The question addressed here is which of 11 cadmium-doped crystals reaches a substitution energy of 1.583 eV, with a tolerance of 0.090 eV. It is answered by calculating the substitution energy with r2SCAN+D3(BJ) in VASP 6.6.1, candidate by candidate. Previous calculations give the following values of the distance to the site's neighbours for the candidates.

```
candidate  crystal structure                      defect  mean distance to neighbours (Å)
Al4Se3S                 P3m1  Cd-doped, cell of 32 atoms                             2.61
In2TeSe               P6_3mc  Cd-doped, cell of 32 atoms                             2.71
Sb2Te3                  R-3m  Cd-doped, cell of 35 atoms                             3.06
BiSbTe2S                 R3m  Cd-doped, cell of 35 atoms                             2.91
InSiTe3                P-31m  Cd-doped, cell of 30 atoms                             3.03
GaIn2SeS3               P3m1  Cd-doped, cell of 28 atoms                             2.70
Bi2BrClO2               P4mm  Cd-doped, cell of 24 atoms                             2.38
GaBP2                    R3m  Cd-doped, cell of 28 atoms                             2.40
InSe                     R3m  Cd-doped, cell of 28 atoms                             2.69
SbBr3                    R-3  Cd-doped, cell of 32 atoms                             2.78
PtSe2              CdI2 type  Cd-doped, cell of 27 atoms                             2.73
```

The search is guided by earlier results for cadmium-doped crystals: in these, a larger distance to the site's neighbours is mostly accompanied by a lower substitution energy. The initial calculation, for Cd-doped Bi2BrClO2, returns 1.940 eV. With the value too high, Cd-doped Al4Se3S is chosen next for its larger distance to the site's neighbours of 2.61 Å. The calculation returns 1.557 eV. The deviation from the target is within the tolerance, which identifies this crystal as the one sought.